The aim is the biaxial strain in the (001) plane that brings the band gap of Ge2CO2 (I-4m2) to 3.45 eV, within 0.01 eV. Calculations with PBE0@PBE in GPAW answer this. The structures had been relaxed with PBE+D3(BJ) before these calculations. Runs exist for -0.5, 0, +0.5 and +1 % and for no other setting.

Starting at 0 %, the result is 3.48 eV. This exceeds the target, and a single point does not show which way to move. A run at +0.5 % gives 3.45 eV. This is within tolerance of the target, and the search ends.